**Step by step: setting the volume per atom of In4PIO4 (C2/m) with the strain along [100] under uniaxial stress**

At which strain along [100] under uniaxial stress does the volume per atom of In4PIO4 (C2/m) reach 19.08 Å³? We allow a tolerance of 0.01 Å³ and find the answer with PBEsol calculations in the unnamed plane-wave code. To answer this, we work with a short list of settings: 0, +1, +2 and +3 %. No other settings can be used for the runs.

The search starts at 0 %, where the result is 18.87 Å³.
At this point the result is too low. Here a basic fact helps us: stretching a crystal usually gives it more volume. Following it, we choose +2 % for the next run and obtain 19.00 Å³.
The last two runs define a straight line, and that line reaches the target near +3.2 %. The closest setting on offer is +3 %. It gives 19.07 Å³.
We have reached 19.08 Å³ within the tolerance, and the search ends here.